We look for the share of Sr replaced by Mg at which SrO (rock salt) has a volume per atom of 16.233 Å³, within 0.400 Å³. All runs use PET-OMAD-S+D3(BJ) in UPET 0.3.1. The available settings are limited to 0, 25, 50, 75 and 100 %.

The first result, at 25 %, is 14.973 Å³. The value is too low, but a single run cannot tell which way to move. At 75 % we get 11.544 Å³. A straight line through the last two runs reaches the target at about 7 %. The nearest available setting, 0 %, gives 16.326 Å³. The target, 16.233 Å³, is met within tolerance. Search complete.

The table lists every run above in the order it was made.

```
share replaced (%)  volume per atom (Å³)
25                                14.973
75                                11.544
0                                 16.326
```